Which of 12 crystals of space group Pmmm has a maximum lasting d-shell moment of 0.904 μB, within 0.100 μB? We calculate the maximum lasting d-shell moment with PBEsol+DMFT in w2dynamics, one candidate at a time. PBEsol provides the relaxed crystal structures that these calculations start from. The calculations assume a paramagnet at 600 K.

For each candidate, the maximum instantaneous d-shell moment is already known from earlier calculations:

```json
[
  {"candidate": "Co3Ni2IrRu2", "max. instantaneous moment of a d shell (μB)": 1.647},
  {"candidate": "Al3Co4Ge", "max. instantaneous moment of a d shell (μB)": 1.341},
  {"candidate": "MnAlNiRh", "max. instantaneous moment of a d shell (μB)": 3.833},
  {"candidate": "AlCoNiIr", "max. instantaneous moment of a d shell (μB)": 1.567},
  {"candidate": "MnAlNiAu", "max. instantaneous moment of a d shell (μB)": 3.456},
  {"candidate": "Co3Ni7PdPt", "max. instantaneous moment of a d shell (μB)": 1.833},
  {"candidate": "Fe2PdPt", "max. instantaneous moment of a d shell (μB)": 2.837},
  {"candidate": "MnAlNiIr", "max. instantaneous moment of a d shell (μB)": 3.747},
  {"candidate": "AlNiCuIr", "max. instantaneous moment of a d shell (μB)": 0.959},
  {"candidate": "MnInNiRh", "max. instantaneous moment of a d shell (μB)": 3.935},
  {"candidate": "CoCuPdPt", "max. instantaneous moment of a d shell (μB)": 1.970},
  {"candidate": "Co2PdPt", "max. instantaneous moment of a d shell (μB)": 1.883}
]
```

To choose among the candidates, the search uses what earlier results show for crystals of space group Pmmm, namely that a larger maximum instantaneous d-shell moment mostly comes with a larger maximum lasting d-shell moment.

Starting with Co2PdPt, we find a maximum lasting d-shell moment of 1.557 μB. This is too high, so the next candidate has a smaller maximum instantaneous d-shell moment: Al3Co4Ge, with 1.341 μB. It gives 0.287 μB. A straight line through the last two results puts the target at a maximum instantaneous d-shell moment of about 1.604 μB. Among the crystals left, AlCoNiIr comes nearest with 1.567 μB, and it gives 0.710 μB. A linear estimate from the last two results points to a maximum instantaneous d-shell moment near 1.671 μB. The closest remaining candidate is Co3Ni2IrRu2 (1.647 μB), which yields 0.867 μB. So the search ends here, with the crystal it looks for.